## Which of the crystals that contain silicon has the wanted volume per atom

Among 10 crystals that contain silicon, we look for one whose volume per atom is 19.03 Å³, to within 0.90 Å³. Each candidate is calculated separately with PBE, using VASP 6.6.1.

Each candidate comes with a known mean atomic mass, listed here.

| candidate | structure | mean atomic mass (u) |
|---|---|---|
| MoSi3 | I4/mmm | 45.05 |
| La3Si2Br | P6/mmm | 92.13 |
| SiF | P4/mmm | 23.54 |
| Si2Bi | Cmcm | 88.38 |
| MoSi7 | P-6m2 | 36.57 |
| SiBi2Te5 | Cmcm | 135.51 |
| SiSe3 | Pm-3n | 66.25 |
| Si3Te | P4/mmm | 52.96 |
| Hf3Si2F | I4/mmm | 101.77 |
| TaSi6 | P1 | 49.92 |

Among crystals that contain silicon, a higher mean atomic mass has mostly gone together with a larger volume per atom in earlier results. This helps us decide which candidate to try next.

For La3Si2Br, the first crystal we calculate, the volume per atom is 36.20 Å³. Since the value is too high, the next candidate should have a lower mean atomic mass. We take SiF, with 23.54 u, which gives 13.92 Å³. From a linear estimate based on the last two runs, the target should lie at a mean atomic mass near 39.27 u. The closest candidate left is MoSi7, with 36.57 u. Its result is 16.07 Å³. A linear estimate gives a mean atomic mass of about 54.51 u. Among the remaining candidates, Si3Te comes closest at 52.96 u. It gives 18.72 Å³. This crystal is the one we were looking for, so the search ends here.